Value of the strain along [0001] under uniaxial stress for a chosen mean nearest-neighbour distance in InAlN2 (P3m1)

The task is to find the strain along [0001] under uniaxial stress at which InAlN2 (P3m1) has a mean nearest-neighbour distance of 1.964 Å, within 0.002 Å, using PBEsol in the unnamed plane-wave code. Calculations are available only at the following settings: -3, -1.5, 0, +1.5 and +3 %.

The first run, at 0 %, gives 1.972 Å. The result is too high, and because stretching a crystal usually moves its atoms apart, the next setting is -3 %. It yields 1.959 Å. By a linear estimate, the target lies at about -1.8 %. The next run uses the nearest available setting, -1.5 %, and gives 1.965 Å. The target of 1.964 Å is thus met within the tolerance, and the search stops here.